Finding the biaxial strain in the (11-20) plane that gives GeSiC2 (R3m) a chosen volume per atom

The question is: what biaxial strain in the (11-20) plane brings the volume per atom of GeSiC2 (R3m) to 11.47 Å³, to within 0.03 Å³? The calculations use SevenNet-l3i5 in SevenNet 0.13.0. For this question, the set of allowed settings is fixed: -3.6, -2.4, -1.2 and 0 %.

Starting at 0 %, the calculation gives 11.98 Å³. The next run uses −2.4 % and gives 11.63 Å³. This choice follows from two facts: the value so far is too high, and stretching a crystal usually gives it more volume. A straight line through the last two runs reaches the target at about −3.5 %. The nearest available setting is −3.6 %, and it gives 11.47 Å³. The value is close enough to the target of 11.47 Å³, so no further run is needed.